The question addressed here is what strain along [010] under uniaxial stress gives Al2Ga2AsP3 (Amm2) a density of 3.465 g/cm³, allowing a deviation of 0.004 g/cm³. It is answered by calculations with PBE in VASP 6.6.1. The setting may take the values -2.4, -1.2, 0, +1.2 and +2.4 % and no others.

Starting at 0 %, the calculation returns 3.484 g/cm³.

The result up to this point is too high. Given that stretching a crystal usually lowers its density, the setting +1.2 % is taken next, and it gives 3.462 g/cm³. The tolerance is satisfied with this run, which concludes the search after two runs.